# Finding the share of Hf replaced by Ti that gives HfSiC2 (R3m) a chosen density

For HfSiC2 (R3m), the share of Hf replaced by Ti is varied until the density reaches 4.78 g/cm³ within 0.20 g/cm³, with each run calculated by PBE in GPAW 26.7.0. At settings other than 0, 33.3, 66.7 and 100 %, no runs could be done.

A first run at 100 % results in 3.49 g/cm³. With the first run at the limit of the range and its value too low, only the settings on the far side were left to try. 66.7 % came next and gave 4.82 g/cm³.

This is within the tolerance, so the search ended after two runs. By interpolation between the runs, exactly 4.78 g/cm³ corresponds to about 67.7 %.